# On the choice of biaxial strain in the (10-10) plane for a specified maximum zone-centre phonon frequency without LO shift in SiGe (P3m1)

This section determines, by calculation with PBEsol in the unnamed plane-wave code, the biaxial strain in the (10-10) plane that gives SiGe (P3m1) a maximum zone-centre phonon frequency without LO shift of 471.2 cm⁻¹ to within 0.9 cm⁻¹. At settings other than -1, 0, +1 and +2 %, no runs could be done.

At 0 %, the first calculation yields 476.0 cm⁻¹. The result exceeds the target, and one run alone does not show which way the setting should change. A second run at +2 % gives 466.9 cm⁻¹. A straight line through the last two runs reaches the target at about +1.1 %. The nearest available setting is +1 %, which gives 471.2 cm⁻¹. This lies within the tolerance, and the search ends after three runs.